A crystal with a target formation energy among crystals that contain gallium

To find which of 13 crystals that contain gallium comes within 0.020 eV/atom of a formation energy of -0.303 eV/atom, I ran PET-OMat-S in UPET 0.3.1 for one candidate at a time.

The mean nearest-neighbour distance for each candidate, from earlier calculations:

```
candidate    structure  mean nearest-neighbour distance (Å)
GaAlSb2          P-4m2                                2.695
Hf3Zn2Ga3Co        P-6                                2.579
Li3GaIn            R3m                                2.747
Ga2Cu2Se3S          C2                                2.358
Ti3Ga2Pd3B        Amm2                                2.461
GaIn2As3          Imm2                                2.557
Al2GaAs3         I-4m2                                2.483
AlGa2As2N        I-4m2                                2.272
Ga4SbAs2P         Pmm2                                2.466
GaAgSe2          I-42d                                2.514
Sc2AlGa2N5        I4mm                                2.067
GaMo4Se8         F-43m                                2.463
V3Ga3N8             Pm                                1.835
```

Among crystals that contain gallium, a larger mean nearest-neighbour distance has mostly gone with a higher formation energy in earlier results. That guided the choice here.

1. For V3Ga3N8, the first candidate, the result is -0.472 eV/atom.
2. Too low. I moved to a larger mean nearest-neighbour distance with Sc2AlGa2N5 (2.067 Å), which gives -0.998 eV/atom.
3. Contrary to expectation from mean nearest-neighbour distance, the result for Sc2AlGa2N5 lies further from the target. The search continues with another candidate. Since the value is too low, the next choice is Li3GaIn, whose mean nearest-neighbour distance is larger at 2.747 Å. The result is -0.315 eV/atom.

This is the crystal I was looking for, so the search ends here.